Runs with AM05 in SIESTA are used to find the strain along [100] under uniaxial stress at which In (I4/mmm) reaches a Fermi velocity of 15.265 ×10⁵ m/s. A deviation of up to 0.004 ×10⁵ m/s is accepted. The settings available for runs are 0, +1, +2 and +3 %, and no others.

A run at 0 % comes first. It gives 15.338 ×10⁵ m/s. The first run sat at the edge of the available settings. Its value came out too high. All remaining candidates lie on one side, and +2 % is next. It yields 15.265 ×10⁵ m/s. This is close enough to the target of 15.265 ×10⁵ m/s. The search is complete.